**How to screen crystals that contain molybdenum for a target volume per atom**

This search goes through 12 crystals that contain molybdenum to find one with a volume per atom of 14.82 Å³, within 0.20 Å³. The volume per atom is calculated with PET-OMat-S in UPET, one candidate at a time.

The mean atomic mass of each candidate is already known, as listed in the table below.

```
candidate      structure  mean atomic mass (u)
ZnFeCuMo            P4mm                 70.18
TaWMo3                Cm                130.53
W2Mo                Immm                154.54
Ti2PtMo          Heusler                 96.69
TaNbIr4Mo2Si4         Pm                112.25
Ni2Mo             I4/mmm                 71.11
MoGe               P2_13                 84.29
WMoC2               Pmm2                 75.95
HfMo2N              Cmmm                 96.10
MoSiGe              Cmmm                 65.55
WMoSi4            P4/mmm                 65.36
Ru3MoSi4           P-6m2                 63.94
```

For crystals that contain molybdenum, earlier results show a common pattern: when the mean atomic mass is higher, the volume per atom is mostly larger as well. Let's use that to pick candidates.

As a first try, TaWMo3 gives 16.29 Å³. Because the result is too high, we choose TaNbIr4Mo2Si4, whose mean atomic mass of 112.25 u is lower. Its result is 14.69 Å³. This crystal matches the target, which ends the search after two runs.